# Screening films that contain iron for a target maximum atomic spin moment

The aim of this search is to find which of 9 films that contain iron has a maximum atomic spin moment of 3.155 μB, within 0.030 μB. The maximum atomic spin moment is calculated for one candidate at a time with r2SCAN+rVV10 in VASP. The geometries were not relaxed in the present calculations. They had been relaxed earlier with PBEsol.

The table below records the density of states near the Fermi level of the candidates, taken from earlier calculations.

| candidate | crystal structure | film | DOS within 0.2 eV of the Fermi level (states/eV per atom) |
|---|---|---|---|
| FeNi(11-20) | WC type | 7.4 Å | 0.74 |
| Fe3Te4Se2(010) | – | 9 Å, Se at the surface | 0.56 |
| Fe3NiPt(001) | – | 13 Å, Pt at the surface | 0.60 |
| Fe2B(101) | I4/mcm | 4.8 Å | 0.44 |
| FeTe2(010) | – | 9 Å, Te at the surface | 0.35 |
| Fe3Ni2(001) | – | 13 Å, Ni at the surface | 0.75 |
| Fe4Co(001) | I4/mmm | 14.1 Å | 0.69 |
| FeCoB(110) | Fmmm | 7.1 Å | 0.60 |
| MnFeNi(110) | I4mm | 3.4 Å | 0.56 |

For films that contain iron, a higher density of states near the Fermi level has mostly been accompanied by a larger maximum atomic spin moment in earlier results. This relation is used to direct the search. The first candidate is FeTe2(010), whose maximum atomic spin moment comes out as 2.153 μB. Since the value falls short of the target, the next candidate was chosen with a higher density of states near the Fermi level. This is Fe3NiPt(001), at 0.60 states/eV per atom, and the result was 3.044 μB. The last result is too low, so a crystal with a higher density of states near the Fermi level was taken next: FeNi(11-20), with a density of states near the Fermi level of 0.74 states/eV per atom. It gave 3.144 μB. This crystal is therefore the one sought, and the search is concluded after three runs.